The aim is to find, among 14 crystals of three elements, a crystal with a transverse speed of sound of 3.10 km/s, allowing 0.10 km/s. Calculations with SevenNet-0 in SevenNet are done for one candidate after another. Earlier calculations provide the volume per atom for all of the candidates, summarised in the table that follows.

\begin{tabular}{lrr}
\hline
candidate & structure & volume per atom (Å³) \\
\hline
NiRuGe2 & P2\_1 & 14.0 \\
In3Sb2P & Imm2 & 33.0 \\
Ga4PN3 & P-43m & 14.1 \\
TaGaO4 & Cmc2\_1 & 13.0 \\
Ta2CrC3 & Immm & 10.6 \\
Zn3Te2Se & P3m1 & 27.6 \\
Fe3CoNi2 & C2/m & 11.3 \\
Co2NiCu & P-6m2 & 11.2 \\
Fe3Co2Ni7 & P-4m2 & 11.1 \\
ScGaO3 & R32 & 11.0 \\
Al2CuIr & P3m1 & 14.4 \\
FeCoNi2 & Pmm2 & 11.0 \\
TiSiC2 & R3m & 11.7 \\
MnFe3Co2 & P-3m1 & 10.8 \\
\hline
\end{tabular}

Within crystals of three elements, earlier results link a larger volume per atom to a lower transverse speed of sound in most cases, which offers a guide for the search. The first candidate is Co2NiCu, and its transverse speed of sound comes out as 2.71 km/s. Since the value is too low, we move to a crystal with a smaller volume per atom, namely Ta2CrC3 at 10.6 Å³. Its result is 3.16 km/s. This crystal is therefore the one being looked for, and the search stops.